### Finding the biaxial strain in the (001) plane that gives Hg5Te4Se (Cm) a target mean nearest-neighbour distance

I searched for the biaxial strain in the (001) plane that gives Hg5Te4Se (Cm) a mean nearest-neighbour distance of 2.761 Å, accepting a deviation of 0.001 Å. All runs used PBEsol with VASP. Please keep in mind that only -0.5, 0, +0.5 and +1 % can be computed. Intermediate settings are not accessible.

At -0.5 %, the calculation gives 2.755 Å. Because stretching a crystal usually moves its atoms apart, and the current value is too low, the appropriate next step is 0 %. The run there gives 2.758 Å. Linearly, the target would be reached at about +0.50 %. The nearest setting available is +0.5 %, and it yields 2.761 Å. The result is within the tolerance, which ends the search after three runs.